# Target longitudinal speed of sound within crystals that contain cadmium

Target: a longitudinal speed of sound of 4.412 km/s, within 0.080 km/s, among 10 crystals that contain cadmium. Candidates are run one by one with PBEsol in VASP.

Known mean nearest-neighbour distance of the candidates, from earlier calculations, is listed below.

| candidate | mean nearest-neighbour distance (Å) |
|---|---|
| MgCdSi2P4 (I-4) | 2.32 |
| CdTeO4 (Pmn2_1) | 1.90 |
| Cd3Hg3Se5S (P3m1) | 2.62 |
| ZnCd2S3 (P3m1) | 2.42 |
| Zn2CdTe3 (P3m1) | 2.66 |
| MgZn2CdS4 (Pm) | 2.36 |
| NaInCd2Se4 (I-42m) | 2.63 |
| Mg2ZnCdSeS3 (Amm2) | 2.43 |
| Cd2Si2SbAs3 (C2) | 2.46 |
| Mg3Zn2CdS6 (C2) | 2.40 |

Earlier results for crystals that contain cadmium show that those with a larger mean nearest-neighbour distance mostly have a lower longitudinal speed of sound. This guides the choice here. For MgZn2CdS4, the first candidate, the result is 5.074 km/s. That is too high, so a crystal with a larger mean nearest-neighbour distance is next: Mg2ZnCdSeS3, at 2.43 Å. It gives 4.856 km/s. The last two results, on a straight line, call for a mean nearest-neighbour distance near 2.57 Å. Cd3Hg3Se5S comes closest with 2.62 Å and gives 3.268 km/s. A linear estimate gives a mean nearest-neighbour distance of about 2.48 Å. The closest remaining candidate is Cd2Si2SbAs3, at 2.46 Å, with 4.436 km/s. This is the crystal the search was for, and no further candidate is checked.